# Finding the strain along [111] under uniaxial stress that gives BP (zinc blende) the wanted mean nearest-neighbour distance

We want to find the strain along [111] under uniaxial stress that brings the mean nearest-neighbour distance of BP (zinc blende) to 1.9678 Å, within 0.0008 Å. The mean nearest-neighbour distance is calculated with GFN1-xTB, using tblite 0.8.0. Runs are possible at -1, 0, +1 and +2 % and at no other setting.

The first run, at 0 %, gives 1.9809 Å. The value so far is too high. Since stretching a crystal usually moves its atoms apart, the next run moves to -1 %, which gives 1.9683 Å. The value falls within the tolerance of the target, which completes the search in two runs.